Matching a target volume per atom within crystals of space group Fm-3m

Among 10 crystals of space group Fm-3m, I want one whose volume per atom is 15.3 Å³, within 1.0 Å³. I run PBE in GPAW 26.7.0, one candidate after another.

The mean atomic mass is known in advance for all candidates:

| candidate | mean atomic mass (u) |
|---|---|
| CsTlBr3 | 115.40 |
| Cu3Si | 54.68 |
| Ba2ZnSeO6 | 51.50 |
| AlPb2BiO6 | 74.64 |
| Cs3Sb | 130.12 |
| InPb2BiO6 | 83.42 |
| V3W | 84.17 |
| HgPb2TeO6 | 83.86 |
| AlAg3 | 87.65 |
| Sr2ZrTiO6 | 41.03 |

Among crystals of space group Fm-3m, a higher mean atomic mass has mostly gone with a larger volume per atom in earlier results. This guides my choice.

1. Starting with CsTlBr3: 41.6 Å³.
2. The result is above the target, so the next pick has a lower mean atomic mass. That is Cu3Si, with 54.68 u, and it gives 12.3 Å³.
3. Below target. The next choice is AlPb2BiO6, with a higher mean atomic mass of 74.64 u, giving 13.2 Å³.
4. That is below the target. Next is InPb2BiO6, with a higher mean atomic mass of 83.42 u. Result: 15.0 Å³.

This is the crystal I was looking for.